The aim here is to find the share of P replaced by As at which the density of AlP (zinc blende) reaches 2.39 g/cm³, within 0.07 g/cm³. The calculations use r2SCAN in VASP. Only the settings 0, 25, 50, 75 and 100 % were available for the calculations.

At 75 %, the first calculation gives 3.40 g/cm³. This is too high, but a single point does not show the direction, so we make a second run at 25 %. The result is 2.72 g/cm³.

A linear estimate from the last two runs puts the target near 1 %, so we run at 0 %, the closest setting available, and get 2.35 g/cm³. Since the result now agrees with the target within the tolerance, no further runs are needed.